The aim is to find the pressure at which Sr2RhO4 (I4/mmm) has a mean nearest-neighbour distance of 2.0202 Å, within 0.0040 Å. The mean nearest-neighbour distance is calculated with PBEsol in VASP. The available settings are restricted to 0, 5, 10 and 20 GPa.

A first calculation at 10 GPa gives 2.0557 Å. With the result too high, the search turns to the side indicated by physics: pressure usually brings the atoms closer together. Accordingly, 20 GPa is run next and returns 2.0214 Å. With this result inside the tolerance of the target, the search is complete.